Which of 12 films with (010) faces that contain oxygen has an ionisation energy of 5.1 eV, within 0.1 eV? Candidates are calculated one after another with PBEsol, run in VASP. Values of mean nearest-neighbour distance from earlier calculations are given for each candidate in the table below.

```
candidate        crystal structure    film  mean nearest-neighbour distance (Å)
ScIn2Cu3O6(010)               C2/m   9.8 Å                                 1.89
HfSiO4(010)                   Cmmm   9.8 Å                                 1.85
GaBSO2(010)                   Ima2  13.5 Å                                 1.66
MgZn3O4(010)                    Cm   8.1 Å                                 1.92
Li4TaAlO6(010)                Amm2  15.5 Å                                 1.86
ZrHfO4(010)                   Pmmn   8.9 Å                                 2.05
TaNbO5(010)                 P2_1/m   9.6 Å                                 1.88
HfZn2SnO6(010)              P2_1/c  10.7 Å                                 1.98
NaLiAl2O4(010)                C2/m   7.1 Å                                 1.91
V2O5(010)                     Pmmn  17.3 Å                                 1.70
KAgO2(010)                  P2_1/c   7.4 Å                                 2.12
K2PdO2(010)                   Immm  10.5 Å                                 2.23
```

Earlier results for films with (010) faces that contain oxygen show that those with a larger mean nearest-neighbour distance mostly have a lower ionisation energy. This was used to guide the choice.

The search starts with GaBSO2(010), for which an ionisation energy of 6.3 eV is obtained. The value lies above the target. A larger mean nearest-neighbour distance is therefore sought, and HfSiO4(010), at 1.85 Å, gives 6.8 eV. Contrary to the rule of thumb, the value for HfSiO4(010) lies further from the target. Evidently more than the mean nearest-neighbour distance matters. The search proceeds. Since the last value exceeds the target, a candidate with a larger mean nearest-neighbour distance is chosen. ZrHfO4(010) (2.05 Å) gives 5.1 eV. With this, a crystal matching the target of 5.1 eV is identified. The search ends here.